The task is to find the pressure at which Ir (fcc) has a Fermi velocity of 8.145 ×10⁵ m/s, to within 0.030 ×10⁵ m/s. The Fermi velocity is calculated with PBEsol in VASP 6.6.1. Runs are possible at 0, 2.5, 5 and 10 GPa and at no other setting.

The search begins with a run at 2.5 GPa, which gives 8.009 ×10⁵ m/s.

This is too low, and a single run does not show which way to go, so a second run is made at 5 GPa. It gives 8.079 ×10⁵ m/s.

Since the last step helped but fell short, the next run goes further, to 10 GPa, and gives 8.214 ×10⁵ m/s.

The search ends without a match. The results for 5 GPa and 10 GPa, which sit next to each other among the available settings, lie on either side of 8.145 ×10⁵ m/s, and neither is within the tolerance. The best of them is 5 GPa with 8.079 ×10⁵ m/s. A straight line between them meets the target near 7.4 GPa.